Tuning the volume per atom of ZrHf3S8 (C2/m) through the biaxial strain in the (100) plane

Using VASP with PBE+D3(BJ), we search for the biaxial strain in the (100) plane at which the volume per atom of ZrHf3S8 (C2/m) comes to 22.14 Å³ within 0.08 Å³. The calculations are limited to a fixed set of settings, namely -1.5, 0, +1.5 and +3 %.

Our first run is at −1.5 % and gives 21.06 Å³.

So far the value is too low. Since stretching a crystal usually gives it more volume, the next run moves to the side that this points to, with +1.5 %, and gives 22.11 Å³.

Since this lies within the tolerance, no further runs are needed.